## Maximum zone-centre phonon frequency without LO shift of Ga2CS (P3m1) as a function of biaxial strain in the (10-10) plane

This search determines the biaxial strain in the (10-10) plane that gives Ga2CS (P3m1) a maximum zone-centre phonon frequency without LO shift of 627.4 cm⁻¹ within 2.0 cm⁻¹. Each run is a PBEsol calculation in GPAW 26.7.0. Only the following settings can be computed: 0, +1.2, +2.4 and +3.6 %.

Starting at 0 %, the result is 638.2 cm⁻¹. The first run used the setting at one end of the range. Its value was too high. Only settings on one side are left, so +1.2 % is next. It gives 626.2 cm⁻¹. The result lies close enough to the target of 627.4 cm⁻¹, so no further run is needed. An interpolation between the runs puts the exact value of 627.4 cm⁻¹ at about +1.08 %.